Which of 11 crystals of space group I4/mmm has an elastic constant C33 of 88 GPa, within 20 GPa? We calculate the elastic constant C33 for one candidate at a time with PBE in the unnamed plane-wave code. Each candidate's mean nearest-neighbour distance has been calculated before, and the values are gathered here.

```
candidate    mean nearest-neighbour distance (Å)
Cs4RbCa2As3                                 3.49
Y2InSn5                                     3.32
NbGe2                                       2.78
Sc4InN5                                     2.24
Na4MgTe2Cl2                                 2.80
TaW3Si8                                     2.64
YScSn                                       3.11
Bi2SeO2                                     2.54
Hf3CN2                                      2.27
YAlIn2N4                                    2.16
TaAl3                                       2.73
```

For crystals of space group I4/mmm, a larger mean nearest-neighbour distance has mostly gone along with a lower elastic constant C33 in earlier results. That trend guides which candidate to try.

The search opens with Cs4RbCa2As3, and its elastic constant C33 is 31 GPa. That is too low, so we turn to a crystal with a smaller mean nearest-neighbour distance: Y2InSn5, whose mean nearest-neighbour distance is 3.32 Å. It gives 75 GPa. It therefore matches the target of 88 GPa, and the search is complete.